A target volume per atom among crystals of space group Cm that contain sulfur

The aim is to find, among 10 crystals of space group Cm that contain sulfur, one with a volume per atom of 20.9 Å³, within a tolerance of 0.4 Å³. The calculations use PBEsol in VASP and are done one candidate at a time. The mean atomic mass of each candidate is already known and is listed below.

```
candidate     mean atomic mass (u)
Mg2Zn6TeSeS6                 52.49
Sb2As2Te3S3                  87.23
Sn2Pb3Se3S2                 116.01
Nb2B2S7O                     37.32
Hg5Se2S3                    125.71
MnZnS2                       46.11
Zn2Pb3Se2S3                 100.65
LiCrSeS                      42.49
Ge4TeSe2S5                   61.36
ZrHfSN2                      65.96
```

We rely on a trend seen in earlier results for crystals of space group Cm that contain sulfur. Those with a higher mean atomic mass mostly have a larger volume per atom.

The search begins with LiCrSeS, and the result is 16.2 Å³. Too low. Moving to a higher mean atomic mass, the search takes Ge4TeSe2S5, at 61.36 u, which returns 20.9 Å³. That matches the target of 20.9 Å³, so this crystal is the one sought.